# Searching crystals that contain indium for a specified Debye temperature

The task is to find which of 8 crystals that contain indium has a Debye temperature of 377 K, within 5 K. The Debye temperature is calculated for one candidate at a time with PET-MAD-S 1.6+D3(BJ) in UPET. The table below gives the known mean atomic mass of every candidate.

<table>
<tr><th>candidate</th><th>mean atomic mass (u)</th></tr>
<tr><td>Al2Ga2InSb5 (Cm)</td><td>92</td></tr>
<tr><td>AlIn2AsP2 (Cm)</td><td>66</td></tr>
<tr><td>Al2InAsP2 (P3m1)</td><td>51</td></tr>
<tr><td>Al2In2SbAs2P (Pm)</td><td>73</td></tr>
<tr><td>AlGa3In2AsP5 (P1)</td><td>58</td></tr>
<tr><td>Sc3Al4InN8 (R-3m)</td><td>29</td></tr>
<tr><td>In2TeS (Pmn2_1)</td><td>97</td></tr>
<tr><td>Al3In3As2P4 (Cm)</td><td>58</td></tr>
</table>

Earlier results show that for crystals that contain indium the Debye temperature is mostly lower when the mean atomic mass is higher. The choice of candidates follows this trend. For the first candidate, AlGa3In2AsP5, the Debye temperature comes out as 361 K. As the result lies below the target, Al2InAsP2 is chosen next for its lower mean atomic mass of 51 u. It yields 375 K. This meets the target within the tolerance, and the crystal sought is thus identified.